This entry records a search among 14 crystals of space group C2/m that contain oxygen for one with a mean nearest-neighbour distance of 2.070 Å, within 0.020 Å. Candidates are calculated one after another with PBE, using Quantum ESPRESSO.

Known values of mean atomic mass for the candidates are as follows.

| candidate | mean atomic mass (u) |
|---|---|
| ZrTi3S2O6 | 33 |
| MgTiCu2O4 | 33 |
| MnFeS2O8 | 25 |
| SnO | 67 |
| HfSnO4 | 60 |
| Sc2O3 | 28 |
| LiFePd2O4 | 42 |
| NaSc2CuO4 | 30 |
| Al2O3 | 20 |
| Cu2SO5 | 30 |
| Ga2O3 | 37 |
| Y4PClO4 | 49 |
| In2O3 | 56 |
| Li3Ti2SbO6 | 28 |

Earlier results for crystals of space group C2/m that contain oxygen show that those with a higher mean atomic mass mostly have a larger mean nearest-neighbour distance, which guides the choice of candidate.

The search starts with SnO, which gives 2.207 Å.

The result exceeds the target, so a crystal with a lower mean atomic mass is needed. In2O3, with 56 u, gives 2.103 Å.

A straight line through the last two results puts the target at a mean atomic mass of about 53 u. Of the candidates left, Y4PClO4 comes nearest (49 u), and it gives 2.357 Å.

Against expectation, the value for Y4PClO4 is further from the target, so the mean atomic mass is only part of the picture. As the result is too high, the search moves to a lower mean atomic mass, choosing Li3Ti2SbO6 (28 u). This gives 2.062 Å.

With this result the crystal sought has been found, and the search ends.